### The density of states near the Fermi level of crystals that contain tantalum and the search for a target value

Among 10 crystals that contain tantalum, we looked for a density of states near the Fermi level of 0.405 states/eV per atom, within 0.020 states/eV per atom. The density of states near the Fermi level was computed with TM in VASP for one candidate at a time.

Earlier calculations give the mean nearest-neighbour distance of every candidate. These values are listed below.

| candidate | mean nearest-neighbour distance (Å) |
|---|---|
| TaPt3 (Cu3Au type) | 2.80 |
| ZrTaSi (P4/nmm) | 2.73 |
| ZrTa3C4 (Pm-3m) | 2.25 |
| TiTaSi (P4/nmm) | 2.60 |
| TaRuPb2O6 (P4/mmm) | 2.13 |
| TaRh3 (Cu3Au type) | 2.73 |
| TaW2N3 (R32) | 2.20 |
| TaV2N3 (R32) | 2.11 |
| Ta2NbVN4 (Pmm2) | 2.17 |
| TaMo2N3 (R32) | 2.19 |

The choice of candidates followed a trend from earlier results for crystals that contain tantalum. In these, the mean nearest-neighbour distance and the density of states near the Fermi level mostly rise together. The first candidate is Ta2NbVN4. Its density of states near the Fermi level is 0.066 states/eV per atom. The value is too low. The next candidate, TiTaSi, has a larger mean nearest-neighbour distance of 2.60 Å and gives 0.571 states/eV per atom. The result exceeds the target. ZrTa3C4, with its smaller mean nearest-neighbour distance of 2.25 Å, gives 0.284 states/eV per atom. The search ended without a match. From the results so far and the search rule, the wanted crystal should have a mean nearest-neighbour distance between 2.25 Å and 2.60 Å. None of the untried candidates lies in this range. The closest result was that of ZrTa3C4, with 0.284 states/eV per atom.